The aim is to find the thickness of a film with (110) faces that brings the electron affinity of ZnSe (zinc blende) to 3.688 eV, with a tolerance of 0.020 eV. Runs were done with PBE+D4 in VASP 6.6.1. The structures used were not relaxed with the present method but had been relaxed earlier with PBEsol. Apart from 4, 6, 8 and 10 Å, no settings are accessible to the runs.

The initial run was done at 6 Å and yields 3.631 eV. This is too low, and from one run the direction to go is not known, so a second run is made at 4 Å. It gives 3.288 eV. As the last step moved away from the target, a run at 8 Å on the opposite side was made. It yields 3.696 eV. With this, the tolerance is satisfied and the search was stopped.